Task: find the biaxial strain in the (100) plane at which Mg2AlCuSe4 (I-42m) has a mean nearest-neighbour distance of 2.4558 Å (tolerance 0.0010 Å). Calculations are run with PBEsol in GPAW 26.7.0. No settings other than -3, -1.5, 0, +1.5 and +3 % can be run.

A first run at 0 % gives 2.4495 Å. The value so far is too low. Since stretching a crystal usually moves its atoms apart, the next setting was taken on the side this indicates: +3 %, which gave 2.4628 Å.

The last two runs, joined by a straight line, put the target near +1.4 %. At +1.5 %, the nearest available setting, 2.4561 Å is obtained. This falls within the tolerance, so no further settings were tried.